At what share of S replaced by Se does the lattice parameter c of SnS2 (I-42d) come to 10.2845 Å, within 0.0300 Å? To find out, calculations were run with PET-MAD-S 1.6 in UPET 0.3.1. Calculations are available only at the settings 0, 25, 62.5, 87.5 and 100 %.

Starting at 100 %, the calculation produces 10.7321 Å. First run: extreme setting, value too high. Only the settings on one side remain, so 62.5 % comes next. Result: 10.5511 Å. The last two results, joined by a straight line, point to about 7 %. Since the nearest available setting is 0 %, the next run is made there. It gives 10.1964 Å. A linear estimate from the last two results places the target near 16 %. The closest setting that can be used is 25 %, and it yields 10.3512 Å. No available setting meets the tolerance. The settings 0 % and 25 % are neighbours, and the target of 10.2845 Å lies between their results, but neither result is close enough. The closer of the two is 25 %, with 10.3512 Å. A straight line between the two results reaches the target at about 14 %.